A search over the biaxial strain in the (110) plane for a wanted mean nearest-neighbour distance of Cd2TeS (P-4m2)

For Cd2TeS (P-4m2), the biaxial strain in the (110) plane is to be found at which the mean nearest-neighbour distance comes to 2.675 Å ± 0.001 Å. Each setting is calculated with PBE in VASP. Within this protocol, a run can be made at each of 0, +0.5, +1 and +1.5 %, and at no setting outside this list.

The first run, at 0 %, gives 2.670 Å. The value so far is too low. Since stretching a crystal usually moves its atoms apart, the next run moves to +0.5 %, which gives 2.672 Å. The last step was not yet far enough. The next setting, +1 %, lies beyond it and gives 2.675 Å. The result lies close enough to the target of 2.675 Å, and the search stops after three runs.

The table below lists all runs described above, in the order in which they were carried out.

| strain (%) | mean nearest-neighbour distance (Å) |
|---|---|
| 0 | 2.670 |
| 0.5 | 2.672 |
| 1 | 2.675 |